It was to be found which of 14 crystals of three elements reaches a shear modulus of 46.38 GPa, within 2.00 GPa. For this, the candidates were calculated one at a time with vdW-DF-cx, using SIESTA 5.4.2.

From earlier calculations, the following values of mean nearest-neighbour distance are available for the candidates:

```
candidate         structure  mean nearest-neighbour distance (Å)
HfSiC2                P-4m2                                 2.00
Ca2SeS               P4/mmm                                 2.90
LaAuO3     cubic perovskite                                 2.24
HfPtSi         half-Heusler                                 2.63
Pb4Bi2O              I4/mmm                                 2.77
CuScO2                 R-3m                                 1.91
HfSnC2                P-4m2                                 2.18
OsSnSe               Pmn2_1                                 2.53
Na2BrF               P4/mmm                                 2.77
NaLi2P              Heusler                                 2.73
Li2AgAu             Heusler                                 2.69
LiMgSb         half-Heusler                                 2.78
In2CdTe4                I-4                                 2.83
Na3LiH4               Pm-3m                                 2.36
```

For crystals of three elements, a larger mean nearest-neighbour distance has been found in earlier results to go mostly with a lower shear modulus. The choice was guided by this.

1. A value of 17.00 GPa was obtained for LiMgSb, the first candidate.
2. Too low, so the search moved to a smaller mean nearest-neighbour distance, choosing LaAuO3 at 2.24 Å. It gave 37.90 GPa.
3. From a straight line through the last two results, a mean nearest-neighbour distance of about 2.02 Å would be needed. HfSiC2, with 2.00 Å, is the closest of those left and gave 40.97 GPa.
4. To bring the result up, CuScO2 was taken next, as its mean nearest-neighbour distance of 1.91 Å is smaller. It gave 45.68 GPa.

With this value the target of 46.38 GPa is reached within the tolerance, and this crystal was taken as the answer after four runs.